Which of 11 crystals of space group P6_3/m has a formation energy of 0.287 eV/atom, within 0.070 eV/atom? We calculate the formation energy one candidate at a time with SevenNet-0 in SevenNet. Here is the volume per atom of each candidate, as found in earlier calculations.

```
candidate	volume per atom (Å³)
Si3N4	10.6
SiAs2O7	13.4
SiSb2O7	15.1
Ge3N4	12.7
Sn3N4	17.4
Ge3As4	26.3
LaH3O3	10.4
Ga3NO3	13.5
Nb3S4	19.7
Sr3CrN3	19.8
Si3Sb4	32.1
```

Among crystals of space group P6_3/m, a larger volume per atom has mostly gone with a higher formation energy in earlier results, which helps us decide what to try.

The first candidate is Sr3CrN3, with a formation energy of −0.895 eV/atom.

Too low. We move to Si3Sb4, whose volume per atom is larger at 32.1 Å³, and get 0.353 eV/atom.

Si3Sb4 gives 0.353 eV/atom, which meets the target of 0.287 eV/atom. We needed two runs to get there.